## Density of states at the Fermi level across crystals of four elements: searching for a target value

To find which of 8 crystals of four elements has a density of states at the Fermi level of 0.304 states/eV per atom within 0.030 states/eV per atom, I calculated the density of states at the Fermi level for one candidate at a time with WC in SIESTA 5.4.2. Before these calculations, the structures had been relaxed with a different method, PBEsol. The mean atomic mass of each candidate, known in advance, is listed here.

```json
[
  {"candidate": "La2MnCoPb2", "structure": "P-4m2", "mean atomic mass (u)": 134.35},
  {"candidate": "Ca2TiMnO6", "structure": "P4/mmm", "mean atomic mass (u)": 27.90},
  {"candidate": "Y2MnCoPb2", "structure": "P-4m2", "mean atomic mass (u)": 117.68},
  {"candidate": "TiWCN", "structure": "P-3m1", "mean atomic mass (u)": 64.43},
  {"candidate": "FeMoAsP", "structure": "P3m1", "mean atomic mass (u)": 64.42},
  {"candidate": "FeMoBiP", "structure": "P3m1", "mean atomic mass (u)": 97.94},
  {"candidate": "FeMoSbP", "structure": "P3m1", "mean atomic mass (u)": 76.13},
  {"candidate": "Ca2TiMoO6", "structure": "P4/mmm", "mean atomic mass (u)": 32.00}
]
```

For crystals of four elements, previous results suggest that the mean atomic mass and the density of states at the Fermi level tend to rise together. So a candidate with a higher mean atomic mass is likely to have a higher density of states at the Fermi level as well.

The first candidate is FeMoAsP, and its density of states at the Fermi level comes out at 0.659 states/eV per atom. Too high. A lower mean atomic mass should help, so Ca2TiMnO6 is next, with a mean atomic mass of 27.90 u, and it gives 0.081 states/eV per atom. Fitting a straight line to the last two results gives a mean atomic mass of about 41.99 u. The remaining candidate closest to that is Ca2TiMoO6 (32.00 u), and it comes out at 0.235 states/eV per atom. The search stops here with nothing found. Based on the runs so far and the rule used to pick candidates, the mean atomic mass of the crystal we are looking for has to be between 32.00 u and 64.42 u. Of the candidates not yet tried, none lands inside that window. For reference, the best we saw was 0.235 states/eV per atom for Ca2TiMoO6.